Problem: 13 crystals of space group R3m that contain phosphorus are candidates for an elastic constant C33 of 93.87 GPa, within 5.00 GPa. We calculate them one by one with PET-OMAD-S in UPET. Start from formation energy, known for each candidate from earlier calculations.

\begin{tabular}{lr}
\hline
candidate & formation energy (eV/atom) \\
\hline
Ga5As2P2N & -0.2314 \\
Ga2In3As3P2 & -0.2344 \\
CdRuSbP & 0.0606 \\
Al5As2PN2 & -0.5105 \\
In4AsP3 & -0.1975 \\
Al5As2P2N & -0.4663 \\
CdGeSbP & 0.1933 \\
In5As2P2N & -0.0387 \\
B5As2P2N & -0.1168 \\
CdRuAsP & 0.0550 \\
GaIn3As2P2 & -0.2066 \\
CaSnPN & -0.3893 \\
Al2Ga5As4P3 & -0.3823 \\
\hline
\end{tabular}

Guide: in earlier results for crystals of space group R3m that contain phosphorus, the elastic constant C33 is mostly lower where the formation energy is higher.

We start with B5As2P2N: 406.53 GPa.

This is too high, so a crystal with a higher formation energy comes next: CdRuSbP, with a formation energy of 0.0606 eV/atom. It gives 73.83 GPa.

A straight line through the last two results puts the target at a formation energy of about 0.0499 eV/atom. Of the crystals left, CdRuAsP comes nearest (0.0550 eV/atom), and it gives 90.76 GPa.

This crystal meets the tolerance and ends the search.